### Search over biaxial strain in its plane for a given mean nearest-neighbour distance of TaS2 (single layer)

The question addressed here is at which biaxial strain in its plane the mean nearest-neighbour distance of TaS2 (single layer) comes to 2.444 Å, allowing a deviation of 0.001 Å. Calculations with LDA, run in Quantum ESPRESSO, are used to answer it. Runs can be carried out at 0, +0.8, +1.6 and +3.2 % and at no other settings.

The initial run is made at 0 % and gives 2.439 Å. The result up to here was too low. Given that stretching a crystal usually moves its atoms apart, the appropriate next setting was +0.8 %, and it gave 2.443 Å. This meets the target of 2.444 Å within the tolerance, and the search stopped after two runs in total.